Which of 12 films with (100) faces that contain sulfur had a minimum direct gap of 1.840 eV, to within 0.100 eV, was determined by calculating one candidate at a time with PBEsol in VASP. Values of the mean nearest-neighbour distance, taken from earlier calculations, were available for all candidates and are listed below.

\begin{tabular}{lrrr}
\hline
candidate & crystal structure & film & mean nearest-neighbour distance (Å) \\
\hline
Ba2ZrS4(100) & I4/mmm & 12.3 Å & 2.658 \\
K2S3(100) & Cmc2\_1 & 10.7 Å & 2.493 \\
Hg5TeSe2S2(100) & Imm2 & 8.7 Å & 2.567 \\
ZnCd2SeS2(100) & I-4m2 & 8.1 Å & 2.411 \\
MgZn3S4(100) & Pmn2\_1 & 3.8 Å & 2.256 \\
Te8S(100) & C2 & 14.7 Å & 2.729 \\
CsCSN(100) & Pnma & 15.9 Å & 1.781 \\
In2SeS(100) & Pmn2\_1 & 4.0 Å & 2.585 \\
CuAgS(100) & Cmcm & 7.8 Å & 2.254 \\
GaCu2BS4(100) & I-4 & 7.6 Å & 2.014 \\
LaCuSO(100) & P4/nmm & 5.9 Å & 2.249 \\
Sn2SeS(100) & Pmn2\_1 & 8.2 Å & 2.624 \\
\hline
\end{tabular}

The choice of candidates followed earlier results for films with (100) faces that contain sulfur, in which a larger mean nearest-neighbour distance mostly came with a smaller minimum direct gap.

CsCSN(100) was calculated first and gave 4.302 eV. The value lay above the target. ZnCd2SeS2(100), with a larger mean nearest-neighbour distance of 2.411 Å, was calculated next and gave 1.520 eV. A linear estimate through the last two results suggested a mean nearest-neighbour distance near 2.339 Å. The nearest remaining candidate, MgZn3S4(100) at 2.256 Å, yielded 3.191 eV. The search was stopped at this point. Judged by the results and by the rule behind the search, the crystal sought should have had a mean nearest-neighbour distance from 2.256 Å to 2.411 Å. None of the untried candidates lay within these bounds. The closest value recorded, 1.520 eV, belonged to ZnCd2SeS2(100).